### Screening crystals of two elements by minimum direct gap

We calculate the minimum direct gap of 15 crystals of two elements one after the other with HSE06@PBE in GPAW 26.7.0, until a value lies within 0.20 eV of 2.02 eV. Crystal structures were taken from earlier r2SCAN relaxations.

Already available is the mean atomic mass of every candidate, as shown below.

| candidate | structure | mean atomic mass (u) |
|---|---|---|
| Rb2S | antifluorite | 67.67 |
| GeO2 | Pccn | 34.88 |
| SiGe2 | I4_1/amd | 57.78 |
| Li2Se | antifluorite | 30.95 |
| ZnSe | zinc blende | 72.18 |
| Sb2O3 | Fdd2 | 58.30 |
| InBr3 | R-3c | 88.63 |
| Na2Se | antifluorite | 41.65 |
| SiO2 | Cc | 20.03 |
| SrCl2 | fluorite | 52.84 |
| Ge3N4 | Fd-3m | 39.13 |
| Nb2O5 | Pmmn | 37.97 |
| Al2O3 | Ia-3 | 20.39 |
| Mg3P2 | Pn-3m | 26.97 |
| CsSb | P2_1/c | 127.34 |

Earlier results for crystals of two elements show that those with a higher mean atomic mass mostly have a smaller minimum direct gap. This guides the choice of candidates.

We start with Na2Se: 2.96 eV.

To bring the value down, SrCl2 is chosen for its higher mean atomic mass of 52.84 u. It yields 6.87 eV.

The result for SrCl2 moved away from the target, against the rule of thumb, so the mean atomic mass is not all that counts. The search continues. To bring the value down, InBr3 is chosen for its higher mean atomic mass of 88.63 u. It yields 2.01 eV.

With this result the crystal in question is found, after three runs.